# Which share of Al replaced by Sc gives AlBN2 (P3m1) the wanted band gap

Search over the share of Al replaced by Sc for AlBN2 (P3m1), target band gap 3.5 eV, tolerance 0.1 eV. Method PBEsol, program VASP. Only the following settings are open for runs: 0, 33.3, 66.7 and 100 %.

Run 1, at 66.7 %, gives 2.3 eV. Result too low, direction unknown from one point. Run at 33.3 % gives 3.5 eV. The target was 3.5 eV, and this result is within tolerance. Done.